# Locating a chosen defect formation energy among zinc vacancies in crystals that contain selenium

We screen 10 zinc vacancies in crystals that contain selenium for a defect formation energy of 2.20 eV, with a tolerance of 0.05 eV. Each calculation uses PBEsol in VASP and treats a single candidate. For each candidate, the outward shift of the neighbours is known from previous calculations. These values are shown below.

| candidate | crystal structure | defect | mean outward shift of neighbours (Å) |
|---|---|---|---|
| ZnCd2Te2Se | P3m1 | Zn vacancy, cell of 23 atoms | -0.174 |
| Zn4Hg2SeS5 | R3m | Zn vacancy (site 1 of 4), cell of 35 atoms | -0.213 |
| Zn2TeSe | P3m1 | Zn vacancy (next to 1 Se and 3 Te), +3% biaxial strain in the (0001) plane, cell of 35 atoms | -0.172 |
| Zn4CdSe4S | R3m | Zn vacancy (site 2 of 4), cell of 29 atoms | -0.142 |
| Zn2SeS | P-4m2 | Zn vacancy, −0.8% biaxial strain in the (001) plane, cell of 31 atoms | -0.139 |
| Mg3ZnSe4 | R-3m | Zn vacancy, cell of 31 atoms | 0.048 |
| Mg2Zn3CdSe6 | P3m1 | Zn vacancy (site 1 of 3), cell of 35 atoms | -0.071 |
| Zn6TeSe3S2 | P3m1 | Zn vacancy (site 5 of 6), cell of 35 atoms | -0.243 |
| Zn6Te3Se2S | Pm | Zn vacancy (site 3 of 6), cell of 23 atoms | -0.222 |
| Zn5HgSe6 | Pm | Zn vacancy (site 1 of 5), cell of 23 atoms | -0.130 |

The choice of candidates follows a trend in earlier results for zinc vacancies in crystals that contain selenium. There, a larger outward shift of the neighbours mostly comes with a higher defect formation energy. We compute the Zn vacancy in Zn4CdSe4S first and obtain 3.19 eV. The result is too high. We therefore pick a crystal with a smaller outward shift of the neighbours: the Zn vacancy in Zn6TeSe3S2, at -0.243 Å. It gives 1.55 eV. A straight line through the last two results puts the target at an outward shift of the neighbours of about -0.203 Å. Among the remaining candidates, the Zn vacancy in Zn4Hg2SeS5 comes nearest, at -0.213 Å. It gives 2.82 eV. A linear estimate from the last two results suggests an outward shift of the neighbours near -0.228 Å. The closest remaining candidate is the Zn vacancy in Zn6Te3Se2S, with -0.222 Å. Its result is 2.23 eV. It matches 2.20 eV within the tolerance. The search ends after four runs.